Question: which of 12 crystals that contain titanium has a volume per atom of 21.2 Å³, within 0.5 Å³? The volume per atom is calculated with rev-vdW-DF2 in VASP, one candidate at a time.

For every candidate, the mean atomic mass is already known. It is listed below.

```
candidate,structure,mean atomic mass (u)
TiSn3Se7S,Pm,82.40
Ti2Tl2AsPSe10,Cm,87.51
TiSe2,CdI2 type,68.60
ZrTiC,R3m,50.37
TiSiTe2,Pmm2,82.79
HfTiTe4,P-3m1,122.79
Ti3Te2Se4,P-3m1,79.41
Zr2TiWSe8,P2/m,87.16
TiAlNi2,Heusler,48.06
TiAl3,Pmmm,32.20
ZrHfTi2Se8,P3m1,83.10
TiReTeSeS2,P3m1,84.13
```

The choice follows a trend seen in earlier results for crystals that contain titanium. There, a higher mean atomic mass mostly means a larger volume per atom.

1. The first candidate is ZrTiC. Its volume per atom is 14.9 Å³.
2. Below the target. A higher mean atomic mass is needed, so Ti3Te2Se4 comes next, with 79.41 u. Its result is 23.4 Å³.
3. By a straight line through the two latest results, the target lies near a mean atomic mass of 71.89 u. TiSe2 is closest among the rest, at 68.60 u, and gives 21.4 Å³.

This is the one that was looked for, with the target of 21.2 Å³ met.